A target volume per atom of 25.529 Å³ for Cs2PtF6 (Fm-3m), within 0.500 Å³, is approached by varying the share of F replaced by Cl, with each run computed using PBEsol in the unnamed code. Runs could be performed at 0, 16.7, 50, 83.3 and 100 % only.

A value of 20.257 Å³ results from the initial calculation at 0 %.

The value from the first run at an extreme setting was found to be too low, which left settings on one side only. 50 % was taken next and gave 25.624 Å³. This result is within the tolerance, so the search was concluded.